Which of 16 films with (010) faces has an ionisation energy of 5.407 eV, within 0.090 eV? The ionisation energy is calculated with PBE in VASP 6.6.1, one candidate at a time.

Earlier calculations provide these band gaps for the candidates:

\begin{tabular}{lrrr}
\hline
candidate & crystal structure & film & band gap (eV) \\
\hline
In3SbAsP(010) & Imm2 & 8.9 Å & 0.6 \\
Ge2TeS(010) & Cm & 10.1 Å & 0.8 \\
BiSb3Te4S2(010) & Cm & 8.3 Å & 1.1 \\
GeSnS2(010) & Cm & 5.9 Å & 0.7 \\
Mg3CdO4(010) & Cm & 5.1 Å & 1.9 \\
SnPb2SeS2(010) & Cm & 6.4 Å & 0.6 \\
MgZnO2(010) & Cm & 5.0 Å & 2.1 \\
GeSn2Te2Se(010) & P2\_1/m & 6.5 Å & 0.6 \\
Na2PtO2(010) & Immm & 4.6 Å & 0.2 \\
TaNO(010) & P2\_1/c & 5.1 Å & 0.7 \\
ZnAs(010) & Pbca & 3.7 Å & 1.1 \\
ZnCdHgTe3(010) & Cm & 6.9 Å & 1.2 \\
CsRbAu2Se2(010) & Amm2 & 7.2 Å & 1.7 \\
AlGaTlP3(010) & Imm2 & 4.0 Å & 1.4 \\
Al2GaAs2P(010) & Imm2 & 12.0 Å & 1.1 \\
Ga2InN3(010) & Imm2 & 10.0 Å & 0.9 \\
\hline
\end{tabular}

For films with (010) faces, earlier results show band gap and ionisation energy mostly rising together. A larger band gap therefore points to a higher ionisation energy. The first run, on ZnCdHgTe3(010), yields 5.163 eV. A larger band gap should raise the result, so CsRbAu2Se2(010) (1.7 eV) follows and gives 4.254 eV. Against the rule of thumb, CsRbAu2Se2(010) lands further from the target. The band gap alone does not decide the outcome, and the search continues. A larger band gap should raise the result, so MgZnO2(010) (2.1 eV) follows and gives 5.627 eV. The last two results, joined by a straight line, place the target at a band gap of about 2.0 eV. Mg3CdO4(010), at 1.9 eV, is nearest and gives 5.432 eV. This crystal is the one sought, and the search ends.